## Which of the crystals that contain copper has the wanted effective hole mass

The target is an effective hole mass of 0.811 mₑ, within 0.030 mₑ, among 12 crystals that contain copper. Each candidate's effective hole mass is calculated in turn with r2SCAN in the unnamed code.

Earlier calculations already give the minimum direct gap of every candidate. They are listed below.

| candidate | structure | minimum direct gap (eV) |
|---|---|---|
| NaLiCu2Se2 | Immm | 1.216 |
| SrCu2SiS4 | I-42m | 1.724 |
| CdCuAgSiS4 | I-4 | 1.271 |
| Mg4Cu4AsP3 | P-43m | 0.868 |
| Be2InCuS4 | I-42m | 2.060 |
| LiCuS | P4_2/mmc | 0.774 |
| GaCd2CuS4 | I-42m | 0.984 |
| AlGaCu2SeS3 | P1 | 1.509 |
| Y2CuPSe2 | I-4m2 | 1.392 |
| CuAg2C3S3N3 | Cm | 2.745 |
| NaLiCu2S2 | Immm | 2.106 |
| LiGa2CuTe4 | I-42m | 0.545 |

Earlier results for crystals that contain copper point to a rule that holds for most of them: a larger minimum direct gap goes with a larger effective hole mass. The candidates were picked on that basis.

AlGaCu2SeS3 comes first. The calculation gives 0.554 mₑ. The value is too low, so a larger minimum direct gap is needed. Be2InCuS4, at 2.060 eV, gives 0.605 mₑ. The result is below the target, so I took CuAg2C3S3N3, with a larger minimum direct gap of 2.745 eV. It gives 0.802 mₑ. This is the crystal I was looking for, so the search ends here.